The aim is to find the strain along [1-100] under uniaxial stress at which YGaIn2O6 (R3) has a band gap of 1.90 eV to within 0.01 eV. Each run is a PBE calculation in CP2K. Runs are restricted to -2, -1, 0, +1 and +2 %, with no intermediate settings possible.

The search begins at 0 %, with a result of 1.97 eV. With the value too high and only one point so far, the next calculation is placed at -2 %, which yields 2.00 eV. The change was in the wrong direction. A run at +2 %, on the opposite side, yields 1.89 eV. With the result this close to 1.90 eV, within the tolerance, no further runs are needed. The search took three runs.